We search 8 crystals that contain lutetium for one with an effective hole mass of 0.397 mₑ, within 0.040 mₑ. One candidate at a time is calculated with PBEsol in VASP 6.6.1. The following table gives the band gap of the candidates, taken from earlier calculations.

```
candidate            band gap (eV)
K2LuAgI6 (Fm-3m)               2.0
Lu2InSbO6 (R3)                 2.2
LuCuIN (P3m1)                  1.2
Li2LuBiS4 (C2/m)               1.9
Lu2InN3 (P-3m1)                1.1
La2LuAlO6 (C2/m)               3.8
Na3LuY2S6 (C2/m)               2.1
Rb2LuTlCl6 (P4/mmm)            0.3
```

Among crystals that contain lutetium, a larger band gap mostly goes with a larger effective hole mass, as earlier results show. We use this to choose among the candidates.

1. Candidate 1 is K2LuAgI6, with a calculated effective hole mass of 0.459 mₑ.
2. This is too high, so the next candidate should have a smaller band gap. We take Li2LuBiS4, whose band gap is 1.9 eV. It gives 0.826 mₑ.
3. The result for Li2LuBiS4 moved away from the target, against the rule of thumb. So the band gap does not decide everything. The search continues. To lower the result, we choose a smaller band gap. The candidate LuCuIN (1.2 eV) gives 0.506 mₑ.
4. From the last two results, a straight line points to a band gap near 1.0 eV. Lu2InN3 is nearest among those left, with 1.1 eV, and gives 0.395 mₑ.

This crystal meets the target of 0.397 mₑ within the tolerance. The search ends here, after four runs.